Finding the pressure that gives Zr3Hf2O10 (R-3m) the wanted density

At which pressure does the density of Zr3Hf2O10 (R-3m) reach 8.225 g/cm³, within 0.009 g/cm³? To answer this I ran calculations with PBEsol in VASP. Only the settings 0, 2, 4 and 6 GPa can be run, and no values in between.

A first run at 0 GPa gave a value of 8.163 g/cm³.

It is known that pressure raises the density. As the value was too low, the next run used 2 GPa, and the result was 8.225 g/cm³.

As this is within the tolerance, no further runs were needed. The search took two runs in total.